This search covers 10 crystals of space group Amm2. The aim is a transverse speed of sound of 2.76 km/s, with a tolerance of 0.08 km/s, and the transverse speed of sound is computed with MACE-MPA-0 in MACE for one candidate at a time.

Below is the mean atomic mass of each candidate, which is available before any of the new calculations.

\begin{tabular}{lr}
\hline
candidate & mean atomic mass (u) \\
\hline
Ta2Mo2Si5Ge3 & 76.01 \\
Ti2Co5Ir & 72.83 \\
Mn3CuAu2Sn2 & 107.47 \\
GaIn3SbAs3 & 95.09 \\
Fe2Co2NiPt & 80.55 \\
CoNi3Pd2 & 74.64 \\
GaIn3Sb2P2 & 89.96 \\
PtWMoSi3 & 93.19 \\
ZrTi3N4O2 & 32.29 \\
ZnCdSi4O10 & 28.13 \\
\hline
\end{tabular}

Earlier results for crystals of space group Amm2 show that those with a higher mean atomic mass mostly have a lower transverse speed of sound. We use this to guide the choice of candidates. The first candidate is Ta2Mo2Si5Ge3, and its transverse speed of sound comes out as 3.98 km/s. The result is above the target, which points to a crystal with a higher mean atomic mass. Next is Mn3CuAu2Sn2 (107.47 u), giving 1.54 km/s. A linear estimate from the two most recent results gives a mean atomic mass of about 91.74 u. The nearest remaining crystal is PtWMoSi3, with 93.19 u, and it gives 2.67 km/s. The last two results define a straight line that reaches the target at a mean atomic mass of about 92.05 u. Among those left, GaIn3Sb2P2 is closest (89.96 u), and its result is 2.05 km/s. The result for GaIn3Sb2P2 moved away from the target, against the rule of thumb, so the mean atomic mass is not all that counts. Since the value is too low, we picked Fe2Co2NiPt, which has a lower mean atomic mass of 80.55 u. The result is 2.73 km/s. The target is reached by Fe2Co2NiPt, at 2.73 km/s. In total the search took five runs.